This section searches 13 point defects in crystals that contain silicon for a crystal with a substitution energy of 2.5 eV, allowing a deviation of 0.2 eV. Calculations with SevenNet-l3i5 in SevenNet 0.13.0 are carried out for one candidate after another.

Earlier calculations give the change in volume per atom of each candidate, as listed in the following table.

| candidate | crystal structure | defect | change in volume (%) |
|---|---|---|---|
| TiNbSi4 | F222 | Zr-doped, cell of 36 atoms | 1.20 |
| Si7Sn | I-42m | As-doped, cell of 32 atoms | -1.46 |
| Ni3PtSi4 | Pm | Ag-doped, cell of 32 atoms | 2.55 |
| Si3SnC4 | P3m1 | N-doped, cell of 32 atoms | -0.47 |
| SiBi12O20 | I23 | N-doped, cell of 33 atoms | 0.77 |
| Si2Sn | Cm | Sb-doped, cell of 36 atoms | 0.04 |
| CuAgHgSiSe4 | I-4 | Zn-doped, cell of 32 atoms | -1.68 |
| W3MoSi8 | P2/m | Mn-doped, cell of 24 atoms | -1.16 |
| SrNbRu2Si2 | P4mm | Zr-doped, cell of 24 atoms | 0.70 |
| Si3N4 | P6_3/m | Ag-doped, cell of 42 atoms | 2.60 |
| SiC | zinc blende | P-doped, cell of 54 atoms | -0.32 |
| CoNi3Si8 | Cmmm | Fe-doped, cell of 24 atoms | -0.88 |
| Co8Si7Ge | R3 | Ni-doped, cell of 32 atoms | 0.32 |

The choice is guided by earlier results for point defects in crystals that contain silicon, in which a larger change in volume per atom was mostly accompanied by a higher substitution energy. The first calculation is made for Mn-doped W3MoSi8 and yields 0.1 eV. The value falls short of the target. The next choice is Sb-doped Si2Sn, which has a larger change in volume per atom of 0.04 %, and the calculation gives 0.2 eV. Since the result is below the target, a crystal with a larger change in volume per atom is chosen next. This is Zr-doped TiNbSi4, whose change in volume per atom is 1.20 %, and its result is 0.0 eV. Contrary to the rule of thumb, Zr-doped TiNbSi4 gives a value further from the target. This shows that the change in volume per atom does not decide the outcome alone, and the search goes on. Since the result is below the target, a crystal with a larger change in volume per atom is chosen next. This is Ag-doped Ni3PtSi4, whose change in volume per atom is 2.55 %, and its result is 2.4 eV. Since this result is within the tolerance of the target value, the search among the candidates is complete.